**The band gap of crystals that contain selenium and a search for a set value**

Goal: a band gap of 0.59 eV, within 0.04 eV, among 13 crystals that contain selenium. Candidates are calculated singly with PBE in GPAW. The crystal structures had been relaxed with PBEsol before these calculations.

Each candidate comes with its mean atomic mass, which is already known:

```
candidate,structure,mean atomic mass (u)
Pb4SeS3,P4/mmm,125.49
Hg4Se3S,Pm,133.92
MgHgSe2,Pm,95.71
Zn2Cd3Se2S3,Cm,72.21
Zn8TeSeS6,Cm,57.62
Mg2ZnHgSe4,Cm,78.81
ScGaTl2Se4,P2/m,104.92
Mg4GeSnSe4O4,Cm,47.75
CaYScTe2Se2,P2/m,83.87
TlNi2Se2,I4/mmm,95.94
ZrHfSeC,R3m,90.17
MgHg2SeS2,P3m1,94.76
InAgSe2,I-42d,95.16
```

For crystals that contain selenium, earlier results link mean atomic mass and band gap: where the mean atomic mass is higher, the band gap is mostly smaller. This trend guides the choice.

Starting with InAgSe2, the band gap comes out as 0.00 eV.

The result is too low. With a lower mean atomic mass of 57.62 u, Zn8TeSeS6 is next and gives 0.97 eV.

Joining the last two results by a straight line gives a mean atomic mass of about 72.33 u. Among those left, Zn2Cd3Se2S3, at 72.21 u, is nearest. Its result is 1.09 eV.

The result for Zn2Cd3Se2S3 moved away from the target, against the rule of thumb. So the mean atomic mass is not all that counts, and the search goes on. To bring the value down, I go to a crystal with a higher mean atomic mass: ZrHfSeC (90.17 u). It gives 0.00 eV.

From a straight line through the two latest results, the target lies at a mean atomic mass of roughly 80.45 u. We take Mg2ZnHgSe4, with 78.81 u, and obtain 0.99 eV.

A straight line through the last two results puts the target at a mean atomic mass of about 83.40 u. Of the remaining candidates, CaYScTe2Se2 comes nearest, at 83.87 u, and gives 0.56 eV.

The match is within the tolerance, so the search over crystals is complete.